How to find the biaxial strain in the (001) plane that gives Si (diamond) a wanted mean nearest-neighbour distance

Here we search for the biaxial strain in the (001) plane that gives Si (diamond) a mean nearest-neighbour distance of 2.357 Å, with a tolerance of 0.002 Å, by running PBE calculations in ABINIT. Runs are available at -2, -1, 0, +1 and +2 % and at no other settings.

We start at +2 % and get 2.388 Å. Our current value is too high. Because stretching a crystal usually moves its atoms apart, the next run uses 0 %, and the result is 2.368 Å. A straight line through the last two runs reaches the target at about -1.1 %. The nearest available setting is -1 %, which gives 2.358 Å. This is within the tolerance of the target, so the search ends here after three runs.

The runs described so far are summarised below, in the order in which they were done.

```
strain (%)  mean nearest-neighbour distance (Å)
2                                         2.388
0                                         2.368
-1                                        2.358
```